To find at which pressure the density of states near the Fermi level of Pd (fcc) comes to 2.179 states/eV per atom, within 0.004 states/eV per atom, we ran calculations with PBE in CP2K. Runs are possible at 0, 1.5, 3 and 6 GPa and at no other setting.

We start at 0 GPa, which gives 2.261 states/eV per atom. The starting setting sat at the edge of what is available, and the value it produced is too high. That leaves only settings on one side. Running 3 GPa next gives 2.217 states/eV per atom. A straight line through the last two runs reaches the target at about 5.6 GPa. The nearest available setting is 6 GPa, which gives 2.178 states/eV per atom. The value falls within the tolerance of the target, which completes the search in three runs.